To find the strain along [11-20] under uniaxial stress that gives GaIn3Se4 (P3m1) a minimum direct gap of 0.270 eV within 0.010 eV, I ran a series of PBE+D3(BJ) calculations with GPAW 26.7.0. Only a fixed set of settings could be run, namely -1, 0, +1 and +2 %.

The starting point was 0 %, where the value came out as 0.331 eV. The result lay above the target, and with only one run the direction was unclear. A run at +2 % gave 0.203 eV.

According to a linear estimate, the target lies at about +1.0 %. The run at +1 %, as close to this as the settings allow, gave 0.266 eV. This is within the tolerance, so the search ended there after three runs.